This entry searches 12 crystals that contain antimony for one with a mean nearest-neighbour distance of 2.4069 Å, within 0.0200 Å. Each candidate is calculated in turn with PET-OMAD-S in UPET.

Below is the mean atomic mass of each candidate, known beforehand.

```json
[
  {"candidate": "InAu3Sb2", "structure": "I4/mmm", "mean atomic mass (u)": 158.2},
  {"candidate": "Sc6SnB2Sb", "structure": "P4/mmm", "mean atomic mass (u)": 53.2},
  {"candidate": "Al2Ga3Sb5", "structure": "Imm2", "mean atomic mass (u)": 87.2},
  {"candidate": "Li2NbSbSe6", "structure": "R-3", "mean atomic mass (u)": 70.2},
  {"candidate": "GaB2SbAs2", "structure": "P3m1", "mean atomic mass (u)": 60.5},
  {"candidate": "GaIn2BSb4", "structure": "Pm", "mean atomic mass (u)": 99.7},
  {"candidate": "Ga4SbAsP2", "structure": "Cm", "mean atomic mass (u)": 67.2},
  {"candidate": "Mg4Ag4Sb3As", "structure": "P-43m", "mean atomic mass (u)": 80.7},
  {"candidate": "InAlSb2", "structure": "P3m1", "mean atomic mass (u)": 96.3},
  {"candidate": "Sb2AsPO10", "structure": "C2", "mean atomic mass (u)": 36.4},
  {"candidate": "Al4GaSb5", "structure": "R3m", "mean atomic mass (u)": 78.6},
  {"candidate": "In3Au2Sb", "structure": "R3m", "mean atomic mass (u)": 143.4}
]
```

Among crystals that contain antimony, a higher mean atomic mass has mostly gone with a larger mean nearest-neighbour distance in earlier results. That is a useful guide for picking the next candidate. The first candidate is GaB2SbAs2, and its mean nearest-neighbour distance comes out as 2.1955 Å. That is below the target. Next comes Al2Ga3Sb5, with a higher mean atomic mass of 87.2 u, and it gives 2.6490 Å. A linear estimate from the last two results points to a mean atomic mass of about 72.9 u. Li2NbSbSe6, at 70.2 u, is the nearest of those left, and its result is 2.5664 Å. To bring the value down, a crystal with a lower mean atomic mass is needed. Ga4SbAsP2, with a mean atomic mass of 67.2 u, gives 2.4007 Å. That matches 2.4069 Å within the tolerance, so this crystal is the one sought, found after four runs.